I ask which of 14 crystals that contain nickel has a mean nearest-neighbour distance of 2.594 Å, within 0.020 Å, and calculate the mean nearest-neighbour distance for one candidate at a time with CHGNet 0.3.0 in the chgnet package. I list the candidates with their mean atomic mass, which is known in advance.

| candidate | mean atomic mass (u) |
|---|---|
| NdFeNi4 (P-6m2) | 72 |
| NiSi2 (fluorite) | 38 |
| MnNi (P4/mmm) | 57 |
| FeCoNiPd (Pmmm) | 70 |
| Ti2NiIrSi2 (Pmn2_1) | 67 |
| Al2CoNi (P4/mmm) | 43 |
| NiRu (P4/mmm) | 80 |
| Cs2NiF6 (Fm-3m) | 49 |
| ScNi5 (P6/mmm) | 56 |
| YNi2B2C (I4/mmm) | 40 |
| HfNiSi2 (Pmn2_1) | 73 |
| Hf2FeNiO6 (R3) | 57 |
| CoNiPt (Imm2) | 104 |
| Ti3NiCu2S8 (R-3m) | 42 |

Earlier results for crystals that contain nickel show that those with a higher mean atomic mass mostly have a larger mean nearest-neighbour distance, and I use this to guide the choice.

For HfNiSi2, the first candidate, the result is 2.447 Å.

To bring the value up I take NiRu, whose mean atomic mass of 80 u is higher. It yields 2.591 Å.

This crystal meets the target of 2.594 Å, so the search ends here.